From a set of 13 crystals of two elements, a crystal with an elastic constant C12 of 34.9 GPa (tolerance 6.0 GPa) is sought. The calculations are carried out with r2SCAN in the unnamed plane-wave code, for one candidate at a time.

The table below shows the volume per atom of each candidate, as obtained in earlier calculations.

| candidate | structure | volume per atom (Å³) |
|---|---|---|
| NaHg2 | P6/mmm | 24.226 |
| MoSi2 | I4/mmm | 13.358 |
| Ge3As4 | P-43m | 23.307 |
| ZrAg | P4/nmm | 20.008 |
| SnO2 | P3_221 | 16.728 |
| LaS | rock salt | 25.522 |
| Ga2Pt | antifluorite | 17.391 |
| ZrSe2 | fluorite | 23.783 |
| RuSi | P2_13 | 13.018 |
| Ge3Sb4 | Fd-3m | 28.517 |
| MoN | WC type | 10.074 |
| WGe2 | P6_222 | 15.067 |
| Ti2C | Fd-3m | 13.347 |

The search is guided by earlier results for crystals of two elements: in these, a larger volume per atom is mostly accompanied by a lower elastic constant C12. Ti2C is taken as the starting candidate, and its elastic constant C12 is found to be 120.1 GPa. That is too high, so the next candidate has a larger volume per atom: Ge3As4, at 23.307 Å³. It gives 37.5 GPa. The result is within the tolerance, and the search ends with this crystal.